### Crystals of space group R3m screened by density

Calculations with SevenNet-0 in SevenNet 0.13.0 were made for one candidate after another, to find among 11 crystals of space group R3m one with a density of 3.809 g/cm³ within 0.200 g/cm³.

The known values of mean atomic mass for the candidates were:

```
candidate     mean atomic mass (u)
Zn2TeS                       72.60
SiGe9                        68.18
Nb3AlRu8                     92.86
MgZnCd2S4                    55.34
Ti3AlRu8                     81.60
NaBiSeS                      85.75
LaScSb2O6                    52.34
GaBP2                        35.62
ZnSiN2                       30.37
Al2In2SbAs3                  78.77
Al2Ga5Sb4As3                 79.60
```

For crystals of space group R3m, earlier results showed that the density was mostly higher where the mean atomic mass was higher. The search made use of this. The first candidate was Ti3AlRu8, with a density of 8.825 g/cm³. Since the value was above the target, the search moved to a lower mean atomic mass with GaBP2, at 35.62 u, which gave 3.784 g/cm³. This was the crystal that had been looked for, and the search ended.